### Determination of the biaxial strain in the (001) plane that yields a target density in SrCaWMoO8 (I-4)

This study seeks the biaxial strain in the (001) plane that brings the density of SrCaWMoO8 (I-4) to 5.089 g/cm³, within 0.009 g/cm³, by means of PBE calculations with VASP 6.6.1. Runs could be performed exclusively at 0, +1, +2 and +3 %, and no intermediate settings were considered.

The first run, at 0 %, gives 5.149 g/cm³. The current value is too high. As stretching a crystal usually lowers its density, the appropriate next setting is +2 %, for which the calculation returned 5.030 g/cm³.

A linear estimate from the last two runs gives about +1.0 %. The nearest setting that can be used is +1 %, yielding 5.089 g/cm³. With this result inside the tolerance, the search is complete after three runs in total.